A worked example: screening crystals that contain selenium by band gap

The task is to pick, from 12 crystals that contain selenium, a crystal whose band gap is 1.48 eV, give or take 0.09 eV. Each candidate is calculated in turn with HSE06, using PySCF. The atomic positions and cell shapes come from an earlier relaxation with PBEsol.

We already know the mean atomic mass of every candidate. It is shown in the table below.

| candidate | structure | mean atomic mass (u) |
|---|---|---|
| Rb2Se | antifluorite | 83.3 |
| Cd4TeSe2S | Pmm2 | 95.9 |
| In2Cu2SeS3 | C2 | 66.5 |
| BiSbTe2Se2 | C2/m | 124.0 |
| Sn4TeSeS2 | Pm | 93.2 |
| Zn2SeS | P3m1 | 60.4 |
| HgCdSe2 | P-4m2 | 117.7 |
| Pb2SeS | P4/mmm | 131.4 |
| CaSe | rock salt | 59.5 |
| BaTiSe3 | P3m1 | 84.4 |
| Zn2CdSe3 | P3m1 | 80.0 |
| Cd4SeS3 | P3m1 | 78.1 |

When we choose among the candidates, a pattern from earlier results helps. In crystals that contain selenium, those with a higher mean atomic mass mostly have a smaller band gap.

1. To begin, we calculate Cd4TeSe2S and obtain a band gap of 1.16 eV.
2. Too low. So the next pick has a lower mean atomic mass. BaTiSe3, with 84.4 u, gives 1.17 eV.
3. Too low, so next comes Cd4SeS3 with a lower mean atomic mass of 78.1 u, giving 1.52 eV.

This matches the target of 1.48 eV, so this crystal is the one we were looking for. The search took three runs.